Cd3Te2S (Cm): adjusting biaxial strain in the (001) plane to reach a chosen volume per atom

This search fixes the biaxial strain in the (001) plane for which Cd3Te2S (Cm) reaches a volume per atom of 31.609 Å³, give or take 0.080 Å³. Calculations: PET-OMAD-S, UPET 0.3.1. The only settings we can calculate are -2.4, -1.2, 0, +1.2 and +2.4 %.

We begin with 0 %, which yields 30.799 Å³. The value so far is too low. Since stretching a crystal usually gives it more volume, the next run moves to +1.2 %, which gives 31.194 Å³. Drawing a straight line through the last two points puts the target near +2.5 %. At +2.4 %, the nearest option, we obtain 31.605 Å³. That lies close enough to 31.609 Å³, and the search ends after three runs.